# Among crystals that contain nitrogen, one crystal with the wanted band gap

Here, 11 crystals that contain nitrogen are candidates for a band gap of 3.46 eV, with a tolerance of 0.10 eV. Their band gaps are calculated singly with PBEsol, run in Quantum ESPRESSO, until one fits. The crystal structures used here had previously been relaxed with rev-vdW-DF2.

The table below gives the known mean atomic mass of every candidate.

\begin{tabular}{lr}
\hline
candidate & mean atomic mass (u) \\
\hline
ScGa2BN4 (P-6m2) & 31.41 \\
AlB5P2N4 (Cm) & 16.58 \\
Ga2BSbN4 (P-6m2) & 41.01 \\
B3SbN4 (P-6m2) & 26.28 \\
AlBN2 (Pmma) & 16.45 \\
SiH5CBrN2Cl2 (Pmm2) & 18.66 \\
AlPN2 (Pmma) & 21.49 \\
InB7N8 (Amm2) & 18.91 \\
BSbN2 (Pmmn) & 40.15 \\
AlBN2 (C2/m) & 16.45 \\
BN (P6\_3/mmc) & 12.41 \\
\hline
\end{tabular}

Among crystals that contain nitrogen, previous calculations indicate that a higher mean atomic mass usually goes with a smaller band gap. This trend informs which candidate to examine next. For BSbN2, the first crystal examined, the result is 0.00 eV. Too low, then. Moving to a lower mean atomic mass leads to BN (12.41 u), for which the calculation returns 3.44 eV. This crystal fulfils the requirement, and no further candidates need to be examined.